One at a time, 12 crystals with the zinc-blende structure are calculated with MGGAC in VASP until one shows a band gap of 1.716 eV, within 0.100 eV. The structures used here had been relaxed beforehand with r2SCAN. For every candidate the mean atomic mass is already known, as listed below.

| candidate | mean atomic mass (u) |
|---|---|
| GaSb | 96 |
| GaN | 42 |
| BN | 12 |
| InSb | 118 |
| CdTe | 120 |
| InP | 73 |
| BeTe | 68 |
| HgTe | 164 |
| GaAs | 72 |
| AlP | 29 |
| GaP | 50 |
| InBi | 162 |

The choice is guided by earlier results for crystals with the zinc-blende structure: in these, a higher mean atomic mass mostly comes with a smaller band gap.

For GaSb, the first candidate, the result is 1.347 eV. Since the result is too low, the next candidate has a lower mean atomic mass. This is InP, at 73 u, and it gives 1.762 eV. Since this is within the tolerance of the target value, this crystal is the one that was looked for, found after two runs.